The target is a volume per atom of 20.2 Å³, with a tolerance of 0.5 Å³. We compute candidates from 11 crystals of the CdI2 type one after the other, using PBE in VASP.

The candidates and their known mean atomic mass are:

```
candidate	mean atomic mass (u)
CsTi2	76.21
Li2Ru	38.32
Be2Te	48.54
MoSb2	113.16
WMo2	125.25
ReSb2	143.24
CuF2	33.85
Pb2H	138.47
BaY2	105.05
SmO2	60.79
RuS2	55.06
```

Earlier results for crystals of the CdI2 type show that those with a higher mean atomic mass mostly have a larger volume per atom. This guides the choice of the next candidate.

1. The search opens with Be2Te. Its volume per atom is 16.0 Å³.
2. Since the result is too low, we go to a higher mean atomic mass: CsTi2, at 76.21 u, gives 27.2 Å³.
3. A linear estimate from the last two results places the target near a mean atomic mass of 58.92 u. We take SmO2, the closest remaining candidate at 60.79 u, and obtain 16.2 Å³.

We end the search after three runs with no crystal found. Applied to the values obtained, the rule that guides the search requires a mean atomic mass between 60.79 u and 76.21 u. All untried candidates lie outside this window. The closest value is SmO2's, 16.2 Å³.